Band gap of GaSe (single layer) as a function of share of Se replaced by Te

Using SIESTA 5.4.2 with revPBE+D3(BJ), runs for GaSe (single layer) at different values of share of Se replaced by Te are made until the band gap comes within 0.03 eV of 1.97 eV. Relaxation of the structures was done separately, with PBE, ahead of these runs. Of all possible settings, only 0, 33.3, 50, 83.3 and 100 % can be used in a run.

First run at 83.3 %: 1.72 eV.
That is too low, and one run does not show which way to move, so a second run goes at 100 %. It gives 1.61 eV.
Drawing a straight line through the two latest results puts the target at about 45 %, so 50 % is used as the nearest available setting. Result: 1.83 eV.
The target should fall at about 18 %, going by a straight line through the last two runs. 33.3 % is the nearest available choice and gives 1.91 eV.
That step went the right way but not far enough, so the next run goes further, to 0 %. It gives 2.05 eV.
Between the neighbouring settings 0 % and 33.3 % the result passes 1.97 eV, but neither run lands within tolerance. Best available is 33.3 % (1.91 eV). Interpolating linearly gives about 19 %.